This section searches 8 crystals that contain tungsten for one whose static permittivity is 10.4, within 0.7. Each candidate is calculated separately with PBEsol in VASP. The table below lists the band gap of each candidate as obtained in earlier calculations.

```
candidate          band gap (eV)
Sr2WMoO8 (I-4)              3.89
Ba2WMoO8 (I-4)              4.12
Ba2MgWO6 (Fm-3m)            2.87
Ca2WMoO8 (I-4)              3.57
Ba2WTeO8 (I-4)              3.01
MgZnW2O8 (P2)               3.08
BaSrZnWO6 (F-43m)           2.89
Ba2CaWO6 (I4/m)             2.90
```

Earlier results for crystals that contain tungsten show that a larger band gap mostly goes with a lower static permittivity. This tendency guided the choice of candidates. The first candidate is BaSrZnWO6, with a calculated static permittivity of 42.0. The result lies above the target, so Ba2WMoO8, whose band gap is larger at 4.12 eV, is calculated next. It yields 9.7. This crystal is therefore the one sought.